The aim is to find the pressure at which GaAs (NiAs type) has a Fermi velocity of 9.20 ×10⁵ m/s, to within 0.05 ×10⁵ m/s. Calculations were carried out with PBEsol in Quantum ESPRESSO 7.5. Results can be obtained at 0, 4, 8 and 12 GPa, but not at intermediate or further settings.

The value obtained at 0 GPa, the starting point, is 8.81 ×10⁵ m/s.

The value from the first run, taken at an end of the range, was too low. Since the search cannot go further in that direction, it proceeds to 4 GPa, where the value is 9.17 ×10⁵ m/s. With 9.17 ×10⁵ m/s at 4 GPa, the target of 9.20 ×10⁵ m/s is met after two runs.